Which of 11 crystals that contain gallium has a band gap of 1.192 eV, within 0.200 eV? Candidates are calculated one at a time with HSE06@PBE in GPAW 26.7.0. The calculations used crystal structures relaxed with PBEsol.

Each candidate is listed below with its known mean atomic mass.

```
candidate,structure,mean atomic mass (u)
Li3GaIn2O6,C2/m,35
GaB2SbAs2,I-4m2,60
Li2AlGaO4,C2/m,22
Al5GaAs6,P31m,55
Ga4N3F3,C2,38
MgGa2O4,spinel,33
Ga3AlAs4,Amm2,67
K2GaTlBr6,Fm-3m,83
Al2GaInSbAs3,P2_1,73
AlGa2In2As5,I-4m2,77
GaInC3N6,R3c,28
```

Among crystals that contain gallium, a higher mean atomic mass has mostly gone together with a smaller band gap in earlier results, and the choice was made accordingly.

1. The first calculation is for Ga4N3F3 and gives 2.586 eV.
2. Because the result is too high, Al5GaAs6 is calculated next, as its mean atomic mass of 55 u is higher. It gives 2.020 eV.
3. Too high a value calls for a higher mean atomic mass. The next candidate, Ga3AlAs4 with 67 u, gives 1.390 eV.

The search ends here, as this crystal fits the target. In total, three runs were made.